# Screening films that contain germanium for electron affinity

We seek, among 10 films that contain germanium, a crystal whose electron affinity is 4.03 eV to within 0.09 eV. Each candidate is calculated in turn using PBE in VASP. All structures had been relaxed with r2SCAN before these calculations were made.

Earlier calculations give the following values of band gap for the candidates.

| candidate | crystal structure | film | band gap (eV) |
|---|---|---|---|
| SiGe2(100) | C2/m | 17.8 Å, H-capped | 0.805 |
| Si3Ge2Sn(11-20) | P3m1 | 4.0 Å, H-capped | 2.053 |
| Si2Ge2Cl(0001) | – | 13 Å, H-capped, Cl at the surface | 0.517 |
| SiGe(10-10) | P6_3mc | 13.6 Å, H-capped | 0.596 |
| SiGe5(100) | I-4m2 | 6.0 Å, H-capped | 1.401 |
| GeSnTeSe(11-20) | R3m | 8.4 Å | 0.785 |
| Si2Ge2F(0001) | – | 13 Å, H-capped, F at the surface | 0.538 |
| Si2Ge3Sn(100) | I-4m2 | 6.1 Å, H-capped | 1.022 |
| Si2Ge2H(0001) | – | 13 Å, H-capped, H at the surface | 0.712 |
| CdGeAs2(110) | I-42d | 4.2 Å | 0.965 |

Earlier results for films that contain germanium show that those with a larger band gap mostly have a smaller electron affinity. This guides the choice of the next candidate.

A first calculation, for Si2Ge2F(0001), yields an electron affinity of 6.63 eV. The value exceeds the target, so the choice moves to a larger band gap. SiGe5(100) (1.401 eV) gives 3.16 eV. Drawing a straight line through the last two points gives a target band gap of about 1.185 eV. The candidate closest to this is Si2Ge3Sn(100), with 1.022 eV. It yields 3.40 eV. This is too low, so a crystal with a smaller band gap is tried next: GeSnTeSe(11-20), whose band gap is 0.785 eV. It gives 3.97 eV. The result meets the target of 4.03 eV, so this is the crystal that was looked for.